**Finding the share of Al replaced by In at which MgAl (R-3m) reaches a target elastic constant C11**

Using UPET 0.3.1 with PET-MAD-S 1.6, we search for the share of Al replaced by In that gives MgAl (R-3m) an elastic constant C11 of 81.6 GPa, accepting any result within 2.0 GPa of this value. The setup permits computations at 0, 25, 75 and 100 %, and no further settings are included in the series.

A first calculation at 0 % gives a value of 90.7 GPa.

The extreme setting used in the first run produced a value that was too high, which leaves only one side of the range open. The run with 25 % follows and gives 81.6 GPa. This lies within the tolerance around the target of 81.6 GPa, so the search ends here after two runs.